### Pressure required for a target density in CuHgAs (P4/nmm)

This search determines the pressure that gives CuHgAs (P4/nmm) a density of 9.87 g/cm³ within 0.04 g/cm³. Each run is a PBE calculation in the unnamed plane-wave code. The available settings are limited to 0, 1.5, 3 and 6 GPa.

At 3 GPa, the first calculation gives 10.27 g/cm³. So far the result is too high. It is known that pressure raises the density. This points to 0 GPa as the next setting, and it gives 9.85 g/cm³. With this result the target of 9.87 g/cm³ is met within the tolerance, after two runs in total. From interpolation between the calculated points, 9.87 g/cm³ corresponds to roughly 0.14 GPa.